Finding the share of Br replaced by Cl that gives CsPbBr3 (cubic perovskite) the wanted mean nearest-neighbour distance

The aim was to find the share of Br replaced by Cl at which CsPbBr3 (cubic perovskite) has a mean nearest-neighbour distance of 3.1331 Å, to within 0.0100 Å, using PBEsol calculations in GPAW 26.7.0. The available runs are restricted to 0, 33.3, 50, 83.3 and 100 %, and intermediate settings were not computed.

The first run, at 50 %, gives 3.0838 Å.

As the result is too low and the direction is not yet known, a second run at 0 % followed, giving 3.1769 Å.

A straight line through the last two runs reaches the target at about 24 %. The nearest available setting is 33.3 %, which gives 3.1055 Å.

Since the target of 3.1331 Å lies between the results for 0 % and 33.3 %, which are neighbours among the available settings, and neither is within the tolerance, the search finds no suitable setting. The best is 33.3 % with 3.1055 Å. A straight line through both results meets the target near 20 %.